To determine at which biaxial strain in the (001) plane the mean nearest-neighbour distance of TaNb3As2P2 (Cm) comes to 2.546 Å (within 0.002 Å), we performed a series of r2SCAN calculations with VASP 6.6.1. Runs can be carried out only at -2, -1, 0, +1 and +2 %, with no intermediate settings.

At 0 %, the initial run returns 2.557 Å. It is known that stretching a crystal usually moves its atoms apart. As the value reached so far is too high, the search moves to the side this points to, where -2 % gives 2.535 Å. A straight line through the last two runs reaches the target at about -1.0 %. The nearest available setting is -1 %, which gives 2.546 Å. After three runs, the setting -1 % yields 2.546 Å, which satisfies the target of 2.546 Å.